At which biaxial strain in the (001) plane does the mean nearest-neighbour distance of Al4As3P (Pmm2) reach 2.4088 Å, within 0.0010 Å? We answer this with r2SCAN+D3(BJ) calculations in GPAW 26.7.0. The choice is restricted to the settings 0, +1, +2 and +3 %, since runs are possible at these values only.

The search begins at +3 %, with a result of 2.4338 Å. So far the value is too high. Since stretching a crystal usually moves its atoms apart, the next run moves to the side that this points to, with +1 %, and gives 2.4177 Å. A linear estimate through the two most recent results points to about -0.1 %. At 0 %, the nearest setting available, we get 2.4095 Å. That meets the target: at 0 %, the result is 2.4095 Å, after three runs in total.